Search over the biaxial strain in the (110) plane for Sr2TiO4 (I4/mmm), target density 4.92 g/cm³, tolerance 0.01 g/cm³. Method rigid-ion Morse, program LAMMPS. Available settings for the runs: -2, -1, 0, +1 and +2 %. No other values can be run.

Starting at +1 %, the result is 4.85 g/cm³. With the value too low, -1 % is taken next, since stretching a crystal usually lowers its density. Obtained: 4.99 g/cm³. A linear estimate gives about 0.0 %. Run at 0 %, nearest possible: 4.92 g/cm³. That meets the target 4.92 g/cm³ within tolerance. Search stopped after three runs.

Below is a list of each run from first to last.

```
strain (%),density (g/cm³)
1,4.85
-1,4.99
0,4.92
```